## The product of resistivity and mean free path of crystals of space group P-6m2 that contain platinum: a search for a given value

Calculations with PBEsol in the unnamed plane-wave code were made, one candidate at a time, to find which of 10 crystals of space group P-6m2 that contain platinum reached a product of resistivity and mean free path of 7.936 ×10⁻¹⁶ Ω m², within 0.200 ×10⁻¹⁶ Ω m². Earlier calculations had provided the Fermi velocity for every candidate. These values are given in the following table.

| candidate | mean Fermi velocity (×10⁵ m/s) |
|---|---|
| Pd3Pt | 2.54 |
| PtIr3 | 4.22 |
| PtRh3 | 3.52 |
| CuPt3 | 4.34 |
| Cu3Pt | 8.34 |
| PtRu3 | 5.00 |
| Pt3Ir | 3.14 |
| TiAgPt2 | 4.46 |
| Au3Pt | 9.13 |
| Zn3Pt | 7.54 |

Earlier results for crystals of space group P-6m2 that contain platinum showed that those with a higher Fermi velocity mostly had a larger product of resistivity and mean free path, and this guided the choice of candidates.

The calculation for PtIr3, the first candidate, gave 4.444 ×10⁻¹⁶ Ω m².

The result was too low. A candidate with a higher Fermi velocity was therefore chosen, Cu3Pt at 8.34 ×10⁵ m/s, and it gave 7.883 ×10⁻¹⁶ Ω m².

This crystal met the target within the tolerance, which concluded the search after two runs.